This search looks among 9 crystals that contain zinc for one with a band gap of 0.98 eV, within 0.10 eV. Candidates are calculated one by one with LDA in Quantum ESPRESSO.

The mean atomic mass is known for all candidates. It is listed below.

| candidate | mean atomic mass (u) |
|---|---|
| Mn6ZnAgN2 (P4/mmm) | 53.1 |
| MgZn5Se6 (P3m1) | 68.8 |
| BaZn2AsP (P3m1) | 74.8 |
| Zn2SiGeN4 (Pc) | 35.9 |
| ZnSe (wurtzite) | 72.2 |
| Zn4CdSe5 (I-4m2) | 76.9 |
| YZn (CsCl type) | 77.1 |
| ZnAg (CsCl type) | 86.6 |
| Mg2ZnO3 (P2_1/m) | 27.0 |

For crystals that contain zinc, earlier results link the mean atomic mass and the band gap. A higher mean atomic mass mostly means a smaller band gap. The choice of candidates follows this rule. For YZn, the first candidate, the calculated band gap is 0.00 eV. The value falls short of the target. MgZn5Se6, whose mean atomic mass is lower at 68.8 u, is calculated next. It gives 1.33 eV. The last two results, on a straight line, put the target near 71.0 u in mean atomic mass. The nearest remaining candidate, ZnSe (72.2 u), gives 1.29 eV. The result is above the target. The next choice is Zn4CdSe5, with a higher mean atomic mass of 76.9 u. It gives 0.94 eV. This is the crystal we were looking for. No more candidates are needed.